Of 9 crystals that contain gallium, the one whose transverse speed of sound equals 3.70 km/s to within 0.10 km/s is to be identified. Calculations are done singly, with PET-OMat-S using UPET.

The mean atomic mass of each candidate, known beforehand, is given in the table below.

```
candidate   structure  mean atomic mass (u)
Ga3InAs2N2         Pm                  62.7
GaAlN2         Pmn2_1                  31.2
AlGa5As2P4         Cm                  54.1
AlGa3InSb5         Pm                  96.0
HfZnGa          P-62m                 104.5
Cr4AlGa        P4/nmm                  50.8
GaN          P6_3/mmc                  41.9
RbGa6Au4        P-6m2                 117.4
Sc4GaN5          R-3m                  32.0
```

For crystals that contain gallium, previous results indicate that the transverse speed of sound is mostly lower when the mean atomic mass is higher. This is used to order the candidates.

The first calculation, for AlGa3InSb5, yielded 2.20 km/s.

The result falls short of the target. The next candidate is therefore AlGa5As2P4, whose mean atomic mass is lower at 54.1 u. Its result was 3.32 km/s.

Drawing a straight line through the previous two results pointed to a mean atomic mass of about 39.9 u. Among those left, GaN (41.9 u) was closest. Its result was 3.61 km/s.

This identifies the crystal in question, and no further candidates were examined.